Finding the pressure that gives Si3N4 (I-43d) a prescribed density

The density of Si3N4 (I-43d) is to be brought to 3.612 g/cm³, with a tolerance of 0.008 g/cm³, by varying the pressure. All values are obtained from PBEsol calculations in Quantum ESPRESSO. It is assumed that runs are possible at 0, 3, 6 and 12 GPa and at no other settings.

At 0 GPa, the calculation yields 3.461 g/cm³. It is known that pressure raises the density. With the current value too low, the setting is therefore moved to 3 GPa, and 3.500 g/cm³ is obtained. Drawing a straight line through the two most recent results places the target at about 11.6 GPa. The calculation is carried out at 12 GPa, the setting closest to this, giving 3.612 g/cm³. The result agrees with the target within the tolerance, so the search is stopped after three runs.